The task is to find, among 14 crystals that contain magnesium, one with a formation energy of -2.470 eV/atom ± 0.100 eV/atom. The candidates are calculated one after another with PBEsol in VASP 6.6.1.

The following table gives the known mean atomic mass of every candidate.

| candidate | structure | mean atomic mass (u) |
|---|---|---|
| Na2MgGeO4 | Pmm2 | 25.86 |
| Mg3As2 | P4_2/nmc | 44.55 |
| MgSn2Sb2 | R-3m | 101.05 |
| MgSn3 | Cu3Au type | 95.11 |
| Mg2ZnCd5O8 | Pm | 50.25 |
| Mg4ZrSnO8 | F-43m | 31.08 |
| MgWSe4 | P2/c | 87.34 |
| Mg6SnO7 | R-3m | 26.90 |
| MgZnSnSe4 | Aem2 | 74.90 |
| CaMg2CdTe4 | Cm | 88.94 |
| Mg2ZnCd3O6 | Cm | 45.60 |
| Mg2ZnS3 | P-3m1 | 35.03 |
| Mg7CdSi4 | P-43m | 32.91 |
| MgWO4 | P2/c | 45.36 |

Earlier results for crystals that contain magnesium show that those with a higher mean atomic mass mostly have a higher formation energy. This guides the choice of candidates. The calculation for Mg7CdSi4, the first candidate, gives a formation energy of -0.121 eV/atom. A candidate with a lower mean atomic mass should bring the value down. The next one is Mg6SnO7, whose mean atomic mass is 26.90 u, and it gives -2.495 eV/atom. The search ends here after two runs: this crystal meets the target.